**Which of the crystals that contain iridium has the wanted formation energy**

We search 13 crystals that contain iridium for a formation energy of -0.2542 eV/atom, within 0.0400 eV/atom, calculating one candidate at a time with PBE in VASP. We begin from the mean nearest-neighbour distances obtained in earlier calculations, shown for each candidate in the table that follows.

```
candidate,structure,mean nearest-neighbour distance (Å)
CoIrSiGe,Pmm2,2.40
CuAgPtIr,P3m1,2.72
NiCuIr,P3m1,2.54
PtIrSi2,Pmn2_1,2.42
NiIr5,P-6m2,2.66
InAgIr4O8,F-43m,2.11
Co3Ir,R-3m,2.51
Nb3Ir,Pm-3n,2.66
NaLiIr2O4,P2/m,2.16
PdIrGe2,P2_1,2.61
Li4IrRuO6,C2,2.05
Co2IrSi6,Immm,2.34
Ni3Ir,Cu3Au type,2.56
```

To decide which candidate to try, we rely on earlier results for crystals that contain iridium, in which those with a larger mean nearest-neighbour distance mostly also have a higher formation energy. NaLiIr2O4 is calculated first, and its formation energy is -0.9825 eV/atom. Since the result is below the target, we turn to a crystal with a larger mean nearest-neighbour distance, namely Co3Ir (2.51 Å). It gives 0.0780 eV/atom. A straight line through the last two results puts the target at a mean nearest-neighbour distance of about 2.40 Å. Of the candidates left, CoIrSiGe comes nearest with 2.40 Å, and it gives -0.2373 eV/atom. We have therefore found the crystal in question and can stop here.